Goal: find the strain along the line at right angles to a shortest lattice vector under uniaxial stress at which CaCdCl4 (single layer) has a mean nearest-neighbour distance of 2.7499 Å, give or take 0.0020 Å. Method: RPBE in VASP. The settings we could run are -3, -1.5, 0, +1.5 and +3 %. Nothing in between was computed.

At 0 % the result is 2.7357 Å. Stretching a crystal usually moves its atoms apart. Given that the value is too low, +1.5 % is the sensible next setting, and it gives 2.7440 Å. Drawing a straight line through the last two results puts the target near +2.6 %. I ran the nearest setting, +3 %, and got 2.7493 Å. That meets the target of 2.7499 Å within the tolerance. The search is finished.